Density of CrB (Cmcm) against strain along [010] under uniaxial stress, aiming for a target value

We want the strain along [010] under uniaxial stress that brings the density of CrB (Cmcm) to 6.285 g/cm³, give or take 0.007 g/cm³. Calculations with r2SCAN, run in the unnamed plane-wave code, are used to find it. The set-up allows -2, -1, 0, +1 and +2 % only, so any answer has to come from one of these.

At 0 % the calculation returns 6.352 g/cm³. +1 % was chosen next because stretching a crystal usually lowers its density and the last value was too high. It comes out at 6.317 g/cm³.

On a straight line through the last two results, the target would lie at about +1.9 %. The nearest setting to hand is +2 %. It gives 6.283 g/cm³. That is near enough to 6.285 g/cm³. Search finished after three runs.